**Finding the right pressure for the lattice parameter c of Al2SbAs (P-4m2)**

Our aim was to tune the pressure until the lattice parameter c of Al2SbAs (P-4m2) came within 0.006 Å of 5.922 Å. All runs were done in UPET 0.3.1 with PET-OMat-S. The runs were limited to 0, 1, 2, 3 and 4 GPa, so no other settings were available to us.

The run at 0 GPa comes out at 5.990 Å.

Since pressure usually shortens the lattice parameters and our value was too high, it made sense to try 2 GPa next. That run gave 5.925 Å.

That is within the tolerance, so the search stops here.